**A worked search: matching a target formation energy among crystals that contain tantalum**

Which of 11 crystals that contain tantalum has a formation energy of -0.879 eV/atom, within 0.100 eV/atom? We calculate the formation energy with MACE-MPA-0 in MACE 0.3.16, one candidate at a time.

Earlier calculations give the mean nearest-neighbour distance for every candidate, as shown in the following table.

| candidate | mean nearest-neighbour distance (Å) |
|---|---|
| TaW2N3 (P-62m) | 2.18 |
| TaInN2O (C2/m) | 2.08 |
| Ta8BC3 (P422) | 2.41 |
| ScTaPb2Se6 (Fm-3m) | 2.75 |
| NaTa2AgO6 (R3) | 2.08 |
| Ta2O5 (Cmmm) | 1.95 |
| ZrTaCu (I4mm) | 2.79 |
| Hf2Ta3Nb2C7 (I4mm) | 2.23 |
| TaNb4N5 (R-3m) | 2.21 |
| La2LuTaO7 (Cmmm) | 2.16 |
| LuTaO4 (P2_1) | 2.04 |

A useful pattern from earlier results: among crystals that contain tantalum, a larger mean nearest-neighbour distance mostly comes with a higher formation energy. We will use this as a guide. Starting with TaW2N3, we get a formation energy of -0.506 eV/atom. The result is above the target. Following the rule of thumb, we move to a smaller mean nearest-neighbour distance and choose TaInN2O (2.08 Å), which gives -0.948 eV/atom. This lies within the tolerance, so the search ends with this crystal.